We are looking for a crystal among 14 crystals of space group R-3m whose mean nearest-neighbour distance is 3.2007 Å to within 0.0400 Å. The mean nearest-neighbour distance is calculated for one candidate after another, using PET-OMat-S in UPET 0.3.1.

To guide the search, we can use the mean atomic mass of each candidate, which is already known and given in the table.

| candidate | mean atomic mass (u) |
|---|---|
| LiAl2AuPd4 | 85.44 |
| ZnSnTe2 | 109.82 |
| HgPb3Te4 | 166.57 |
| CuPTe2 | 87.43 |
| CdFe2Co4Si | 60.99 |
| CaHgI2F2 | 88.74 |
| CoPdSe2 | 80.82 |
| PbSnS2 | 97.51 |
| CoPtO2 | 71.50 |
| LaNi3 | 78.75 |
| BaCoF6 | 38.78 |
| MgNi4S8 | 39.66 |
| Al | 26.98 |
| ZnGeN2 | 41.51 |

Our choice was guided by earlier results for crystals of space group R-3m, which show that those with a higher mean atomic mass mostly also have a larger mean nearest-neighbour distance.

The first candidate is CaHgI2F2, and its mean nearest-neighbour distance comes out as 2.3510 Å. That lies below the target, so we move to ZnSnTe2, which has a higher mean atomic mass of 109.82 u. The calculation gives 2.9867 Å. Since we are below the target, we look for a higher mean atomic mass. For HgPb3Te4 it is 166.57 u, and the result is 3.2162 Å. This is the crystal we were looking for, so the search ends here after three runs.